## EuTiO3 (cubic perovskite): the strain along [110] under uniaxial stress that gives a chosen density

The question here is the strain along [110] under uniaxial stress at which the density of EuTiO3 (cubic perovskite) comes to 6.760 g/cm³, within 0.005 g/cm³. It is answered by calculations with PBE in VASP 6.6.1. Calculations can be done at -1, 0, +1 and +2 % and at no other setting.

At 0 %, the first run gives 6.792 g/cm³. It is known that stretching a crystal usually lowers its density. With the current value too high, the search continues at +1 %, which yields 6.760 g/cm³. The result lies close enough to 6.760 g/cm³, so the search stops after two runs.